We sought the pressure at which the volume per atom of YTaO4 (P-4m2) reached 11.70 Å³ to within 0.03 Å³, using MACE-MPA-0 calculations in MACE. The available runs covered 0, 3, 6 and 9 GPa and no other settings.

A first run at 6 GPa gave 11.28 Å³. So far the value had been too low. As pressure lowers the volume per atom, the search continued at 3 GPa, where the result was 11.47 Å³. Following a straight line through the previous two runs to about -0.6 GPa, we ran at the nearest setting, 0 GPa, and obtained 11.68 Å³. This met the target of 11.70 Å³ within the tolerance after three runs in total.